## Tuning the mean nearest-neighbour distance of AlGa2InS6 (Cm) by strain along [010] under uniaxial stress

Goal: a mean nearest-neighbour distance of 2.347 Å (within 0.001 Å) for AlGa2InS6 (Cm), reached by changing the strain along [010] under uniaxial stress. Calculations were done with PET-OMat-S in UPET. Only the settings -1.5, -0.75, 0, +0.75 and +1.5 % were available for the runs.

We started at 0 %, which gave 2.342 Å.

Because stretching a crystal usually moves its atoms apart and the last result was too low, the next setting followed directly: +0.75 %. Its run gave 2.344 Å.

From a linear estimate through the last two runs, the target lay at about +1.88 %. We ran the nearest available setting, +1.5 %, and got 2.347 Å.

This was within the tolerance, so the search ended after three runs.